### Which thickness of a film with (11-20) faces gives TaNbC2 (P-6m2) the wanted mean nearest-neighbour distance

I looked for the thickness of a film with (11-20) faces that gives TaNbC2 (P-6m2) a mean nearest-neighbour distance of 2.089 Å, allowing 0.002 Å either way. The calculations use LDA in the unnamed plane-wave code. The available runs cover 4.5, 6, 7.5 and 9 Å and nothing in between.

The first run, at 7.5 Å, gives 2.118 Å.
The value is too high. With a single run I cannot tell the direction, so I make a second run at 4.5 Å, which gives 2.084 Å.
The target sits between the values at 4.5 Å and 7.5 Å. At 6 Å, in between, I get 2.088 Å.
That is within the tolerance, so I ended the search here after three runs.